The study searches 14 crystals that contain nitrogen for one with an effective electron mass of 0.36 mₑ, within 0.04 mₑ. We compute the effective electron mass for one candidate after another, using BLYP in SIESTA. A relaxation with PBE precedes these calculations and fixes the structures. The following table collects the band gap of the candidates, taken from earlier calculations.

| candidate | band gap (eV) |
|---|---|
| ScGaIn3N5 (R3m) | 0.449 |
| Y3GaIn2N6 (P4mm) | 0.351 |
| Al4P3N (R3m) | 0.534 |
| Ge3N4 (P6_3/m) | 1.688 |
| Zr3Sn3N8 (R3) | 1.073 |
| Zr3Ge3N8 (R3) | 1.160 |
| AlGaIn2N4 (Cm) | 0.910 |
| Zr3Si3N8 (R3) | 2.453 |
| Sc3B5N8 (C2) | 2.553 |
| Y3AlIn2N6 (P4mm) | 0.455 |
| Si3N4 (P31c) | 4.803 |
| YGaIn3N5 (R3m) | 0.310 |
| YScInN3 (P3m1) | 1.254 |
| ScInN2 (P3m1) | 1.254 |

The choice follows a trend in earlier results for crystals that contain nitrogen: a larger band gap usually comes with a larger effective electron mass.

We begin with Y3AlIn2N6, which gives 0.13 mₑ. The result falls short of the target. We therefore pick YScInN3, whose band gap is larger at 1.254 eV, and obtain 0.49 mₑ. A linear estimate from the last two results suggests a band gap of about 0.965 eV. Among those left, AlGaIn2N4 is nearest, at 0.910 eV. Its result is 0.12 mₑ. A linear estimate from the last two results suggests a band gap of about 1.133 eV. Among those left, Zr3Ge3N8 is closest with 1.160 eV. Its result is 0.36 mₑ. With this result the search finds its crystal and stops after four runs.